**Searching crystals of space group Cm for a wanted minimum optical phonon frequency**

The task is to find, among 13 crystals of space group Cm, one with a minimum optical phonon frequency of 35.1 cm⁻¹ within 3.0 cm⁻¹. Each candidate is calculated in turn with PET-OMat-S in UPET. For each candidate, earlier calculations provide the bulk modulus:

\begin{tabular}{lr}
\hline
candidate & bulk modulus (GPa) \\
\hline
ScAlIn2N4 & 137 \\
Ni5Pt3Si8 & 169 \\
Sc2FeSbO6 & 54 \\
Mg2CdHgTe4 & 35 \\
Cd5SeS4 & 51 \\
Zn3PbTe2SeS & 36 \\
ZrTi7N4 & 191 \\
W3Mo2N5 & 357 \\
TaNb2AsP2 & 183 \\
AlGa5As2P4 & 71 \\
Nb3Co6NiW3 & 224 \\
TaNbBi2 & 110 \\
Al2GaP2N & 99 \\
\hline
\end{tabular}

To choose the next candidate, use the trend seen earlier for crystals of space group Cm: those with a higher bulk modulus mostly have a higher minimum optical phonon frequency. First comes Nb3Co6NiW3. Its minimum optical phonon frequency is 85.1 cm⁻¹. To bring the value down, AlGa5As2P4 is taken next, since its bulk modulus is lower (71 GPa). The result is 62.7 cm⁻¹. That is too high, so a crystal with a lower bulk modulus comes next: Mg2CdHgTe4, with a bulk modulus of 35 GPa. It gives 23.9 cm⁻¹. A straight line through the last two results puts the target at a bulk modulus of about 45 GPa. Of the crystals left, Cd5SeS4 comes nearest (51 GPa) and gives 41.5 cm⁻¹. The result lies above the target, so Zn3PbTe2SeS, whose bulk modulus is lower at 36 GPa, is tried. It gives 34.7 cm⁻¹. Since this result meets the target within the tolerance, this crystal is the answer.